A target transverse speed of sound among crystals that contain manganese

Calculations with MACE-MPA-0 in MACE are made, candidate by candidate, to find which of 13 crystals that contain manganese reaches a transverse speed of sound of 3.27 km/s within 0.06 km/s.

The volume per atom of each candidate is known from earlier calculations and is listed below.

| candidate | structure | volume per atom (Å³) |
|---|---|---|
| MnTlF3 | cubic perovskite | 16.18 |
| Mn3Ga4 | Immm | 14.44 |
| Mn3Fe5 | Im-3m | 11.19 |
| SrMn2O4 | Fddd | 13.40 |
| V2MnFe | P4/mmm | 11.78 |
| Mn2CoNi2 | I4mm | 10.95 |
| Mn4C3O | R-3m | 9.40 |
| Mn4Bi3As | P-6m2 | 21.49 |
| NbMnN | I-4m2 | 12.44 |
| MnNi2Pt | Cmmm | 12.98 |
| MnSnBi | Fmmm | 22.33 |
| La4Mn3RuSi4 | Pmm2 | 21.19 |
| MnFeNi5Pt | Immm | 11.98 |

Among crystals that contain manganese, a larger volume per atom has mostly gone with a lower transverse speed of sound in earlier results. The choice of candidate is guided by this.

1. Calculation of the first candidate, MnSnBi, yields 1.84 km/s.
2. With the result too low, NbMnN is calculated next, as its volume per atom of 12.44 Å³ is smaller. The value obtained is 3.30 km/s.

This crystal is therefore the one sought, and the search ends after two runs.